Finding the right biaxial strain in the plane normal to [111] for a target shortest interatomic distance of NaCl (rock salt)

We want to find the biaxial strain in the plane normal to [111] at which NaCl (rock salt) has a shortest interatomic distance of 2.842 Å, to within 0.002 Å. The calculations use PBE in the unnamed plane-wave code. Calculations can be done at -2.5, -2.08, -1.67, -1.25, -0.83, -0.42, 0, +0.42, +0.83, +1.25, +2.08 and +2.5 % and at no other settings.

Our first calculation is at 0 %, and it gives 2.848 Å.

The current value is too high. From physics, stretching a crystal usually moves its atoms apart, so the search moves on to −0.42 %. The result is 2.843 Å.

That is within the tolerance, so the search ends here after two runs.